I want to find the pressure at which the density of KNbSe3 (R3m) reaches 4.59 g/cm³, within 0.02 g/cm³, using r2SCAN calculations in GPAW 26.7.0. My runs have to be done at one of 0, 1.5, 3 and 4.5 GPa.

Starting at 0 GPa, I get 4.44 g/cm³.

The current value is too low, and pressure raises the density. That points me to 1.5 GPa, which came out at 4.59 g/cm³.

Close enough to 4.59 g/cm³. Search done.